This section determines, by calculation with PBE in VASP, the thickness of a film with (001) faces that gives InI (Cmcm) an electron affinity of 3.29 eV to within 0.01 eV. All calculations use structures relaxed beforehand with r2SCAN. At settings other than 4.7, 7, 9.3 and 11.7 Å, no runs could be done.

At 7 Å, the first calculation yields 3.35 eV. As the value is too high and its dependence on the setting is not yet known, a second calculation is performed at 4.7 Å. It yields 3.29 eV. The result therefore agrees with the target of 3.29 eV within the tolerance, and no further run is needed.